Among 9 crystals that contain arsenic, one with a cohesive energy of 3.0 eV/atom, within 0.1 eV/atom, was sought. The cohesive energy was calculated for one candidate at a time with VASP 6.6.1 at the Hartree-Fock level. The crystal structures had been relaxed beforehand with HSE06.

The mean atomic mass was available for every candidate in advance and is tabulated below.

| candidate | structure | mean atomic mass (u) |
|---|---|---|
| BAs | wurtzite | 42.87 |
| AlB2SbAs2 | P3m1 | 53.37 |
| B4AsP3 | Cm | 26.39 |
| B2AsP | Cm | 31.88 |
| ZnAlAsSe | R3m | 61.56 |
| GaCdAsS | R3m | 72.28 |
| ZnInAsTe | R3m | 95.68 |
| AlCdAsS | R3m | 61.59 |
| AsNO | I2_12_12_1 | 34.98 |

Among crystals that contain arsenic, a higher mean atomic mass has mostly been found together with a lower cohesive energy in earlier results. The choice of the next candidate is guided by this. The search was started with GaCdAsS. Its cohesive energy was found to be 1.7 eV/atom. A result below the target was obtained, so B2AsP was selected, having a lower mean atomic mass of 31.88 u. The calculation gave 3.1 eV/atom. This crystal meets the tolerance and is recorded as the result of the search, which required two runs.